A transverse strain of 0.8 %, within 0.1 %, was sought for Sn5Te3Se2 (R-3m) by varying the strain along [0001] under uniaxial stress. All runs were performed with LDA in SIESTA 5.4.2. Only the values -2.4, -1.2, +1.2 and +2.4 % can be sampled in the calculations.

The search was begun at +2.4 %, where -0.9 % was obtained. The result up to this point was too low. This, together with the fact that a crystal that is stretched in one direction usually shrinks across it, led to +1.2 % being calculated next, and -0.4 % was obtained. By a linear estimate, the target is reached at about -1.7 %. The run at the nearest setting, -1.2 %, yielded 0.4 %. According to a straight line through the two latest results, the target lies at about -2.4 %. At -2.4 %, the nearest possible setting, 0.8 % was obtained. This lies within the tolerance, and the search was ended after four runs.